Finding the biaxial strain in the (111) plane that gives FeNi6Pt (Fm-3m) a target volume per atom

Using PBE in Quantum ESPRESSO 7.5, I searched for the biaxial strain in the (111) plane that gives FeNi6Pt (Fm-3m) a volume per atom of 11.546 Å³, within 0.030 Å³. The available settings are -2, -1, 0, +1 and +2 %, and I have no runs between them.

The first run, at 0 %, gives 11.714 Å³. Because stretching a crystal usually gives it more volume and the current value is too high, the next setting to try is -2 %. It gives 11.395 Å³.

A straight line through the last two runs reaches the target at about -1.1 %. The nearest available setting is -1 %, which gives 11.554 Å³. This is within the tolerance, so I stopped after three runs.